Which biaxial strain in the plane normal to [001] gives SiC (P6_3mc) a width of the top valence band of 2.86 eV, within 0.02 eV? Calculations with PBEsol in the unnamed code will tell us. The runs available to us cover -3, -2.25, -1.5 and 0 %, and nothing in between.

Starting with 0 %, the result is 2.47 eV. Look at where we started: an end of the range, and the value was already too low. Only one direction is left, so we go to -2.25 %, which gives 2.76 eV. A linear estimate from the last two runs points to about -3.03 %. Taking the nearest available setting, -3 %, we get 2.86 eV. Close enough to 2.86 eV, and the search ends after three runs.